### Finding a crystal with a target formation energy among crystals that contain selenium

We have 11 crystals that contain selenium and want one with a formation energy of -0.8250 eV/atom, give or take 0.0300 eV/atom. Each candidate gets its own PBEsol calculation in CP2K. The mean atomic mass of every candidate is already known, as the table below lists.

| candidate | structure | mean atomic mass (u) |
|---|---|---|
| AlGaIn2Se6 | R3 | 80.0 |
| PdTeSe | P3m1 | 104.3 |
| LiAlCd2Se4 | I-42m | 71.8 |
| HfSnSe2S2 | C2 | 86.5 |
| Na2Se | P6_3/mmc | 41.7 |
| WSb2Se6 | Aea2 | 100.1 |
| KHgSe | C2/m | 106.2 |
| Ba3SrTaNbSe9 | P3m1 | 98.9 |
| Zn4TeSeS2 | P3m1 | 66.5 |
| GeSnSe2 | P4/mmm | 87.3 |
| PdPt7Se8 | Pm | 131.5 |

In earlier results for crystals that contain selenium, candidates whose mean atomic mass is higher mostly have a formation energy that is higher. This guides which one the search tries.

For PdTeSe, the first candidate, the calculation returns -0.3208 eV/atom.

Since the value lies above the target, we choose LiAlCd2Se4 for its lower mean atomic mass, 71.8 u. Its result is -0.8067 eV/atom.

That matches the target of -0.8250 eV/atom, and the search ends after two runs.